The question was which of 11 crystals that contain hafnium had a band gap of 4.36 eV, within 0.20 eV. We calculated the band gap one candidate at a time, with PBE in VASP. The crystal structures had been relaxed with PBEsol before these calculations.

Each candidate came with a known mean atomic mass, shown below.

\begin{tabular}{lr}
\hline
candidate & mean atomic mass (u) \\
\hline
Hf2TiNb2C5 (R3m) & 65.1 \\
HfTiSiGe (Pm) & 81.8 \\
HfAl2PbO6 (R32) & 53.6 \\
Ba2ZrHfO6 (P4/mmm) & 64.0 \\
La4Hf3O12 (R-3) & 67.5 \\
Mg2HfO4 (Imma) & 41.6 \\
ZrHfGe2O8 (I-4) & 45.2 \\
HfSi2 (Cmcm) & 78.2 \\
Hf5B4C (R-3m) & 94.8 \\
Hf2SnO6 (C222) & 63.5 \\
HfCoPt6 (P4/mmm) & 176.0 \\
\hline
\end{tabular}

The choice followed earlier results for crystals that contain hafnium. In these, the band gap was mostly smaller where the mean atomic mass was higher.

1. A first calculation on HfTiSiGe gave a band gap of 0.00 eV.
2. This was too low. We picked Mg2HfO4, with a lower mean atomic mass of 41.6 u. The result was 4.31 eV.

That was within the tolerance, so this crystal was the one sought. No more crystals were tried.